## Determining the share of In replaced by Ga needed for a given volume per atom of Al2In3Sb5 (Imm2)

The task is to find the share of In replaced by Ga at which Al2In3Sb5 (Imm2) has a volume per atom of 33.90 Å³, allowing a deviation of 0.20 Å³. To do so, we perform calculations with PBE in VASP 6.6.1. In the present case, a calculation can be run at 0, 33.3, 66.7 and 100 % only.

A first calculation is made at 33.3 %. The result is 32.52 Å³. So far the result is too low. To find out which direction raises it, we try 66.7 % and obtain 31.30 Å³. We moved in the wrong direction, so the next setting is 0 %, on the other side. There we find 33.79 Å³. Since this value is close enough to the target of 33.90 Å³, the search is complete. It took three runs.

All of the calculations described above are gathered below, listed in the order in which they were made.

```json
[
  {"share replaced (%)": 33.3, "volume per atom (Å³)": 32.52},
  {"share replaced (%)": 66.7, "volume per atom (Å³)": 31.30},
  {"share replaced (%)": 0, "volume per atom (Å³)": 33.79}
]
```